**Locating the target formation energy in a screen of crystals that contain titanium**

The task is to find, among 13 crystals that contain titanium, one with a formation energy of −0.46 eV/atom within 0.07 eV/atom. The formation energy is calculated with PET-OMat-S in UPET 0.3.1, candidate by candidate.

Earlier calculations have already provided the mean nearest-neighbour distance of every candidate:

```
candidate,structure,mean nearest-neighbour distance (Å)
Zr3TiAl3Si,Pm,2.8400
Ti8CN7,Cmmm,2.1221
ZrTiSi4,Pmmn,2.5459
Ti2TaCo3,Cm,2.4787
HfTi2N3,P-3m1,2.1677
TiHg,P4/nmm,2.8726
Ti4MoC5,R-3m,2.1648
Zr3Ti2Al,R32,3.0070
Ti2Nb3Ge3,P6_3/mcm,2.6398
Ti2AlPt,I4/mmm,2.7409
TiSi4C5,R3m,1.9070
Ti6AlNi,Pm-3,2.5320
Zr2Hf3TiN6,P2/m,2.2374
```

Among crystals that contain titanium, a larger mean nearest-neighbour distance has mostly gone with a higher formation energy in earlier results, and the choice follows this.

1. Starting with Zr2Hf3TiN6, we obtain a formation energy of −1.79 eV/atom.
2. This is too low, so next is a crystal with a larger mean nearest-neighbour distance: TiHg, with 2.8726 Å. It gives 0.00 eV/atom.
3. A linear estimate from the last two results places the target near a mean nearest-neighbour distance of 2.7094 Å. The closest remaining candidate is Ti2AlPt, at 2.7409 Å, which gives −0.69 eV/atom.
4. A straight line through the last two results meets the target at a mean nearest-neighbour distance of about 2.7848 Å, so we calculate Zr3TiAl3Si, the nearest remaining at 2.8400 Å, and get −0.45 eV/atom.

This is the crystal that was looked for, and the search ends.